The exciton binding energy of BN (wurtzite) as a function of the shear strain between [11-20] and [1-100]

The question is at which shear strain between [11-20] and [1-100] the exciton binding energy of BN (wurtzite) reaches 0.584 eV, to within 0.002 eV. Calculations with VASP 6.6.1 at the HSE06+BSE level are used to answer it. All structures had been relaxed beforehand at the HSE06 level. Calculations are, however, available only at 0, +0.75, +1.5 and +2.25 %, so the answer must be drawn from these settings alone.

We begin at 0 %, which gives 0.591 eV.

At the extreme setting tried first, the value came out too high. This leaves only the settings on one side of it, and of these +1.5 % is the next to be tried, yielding 0.523 eV.

With the target enclosed by the runs at 0 % and +1.5 %, the calculation is repeated at +0.75 %, which gives 0.579 eV.

The search ends without success. Settings 0 % and +0.75 % are adjacent and bracket the target of 0.584 eV, yet both results fall outside the tolerance. Of these, +0.75 % comes closest, giving 0.579 eV, and a straight line between the two results would meet the target at roughly +0.44 %.

The calculations just described are summarised, run by run and in the order performed, in the following table.

| strain (%) | binding energy of the lowest direct exciton (eV) |
|---|---|
| 0 | 0.591 |
| 1.5 | 0.523 |
| 0.75 | 0.579 |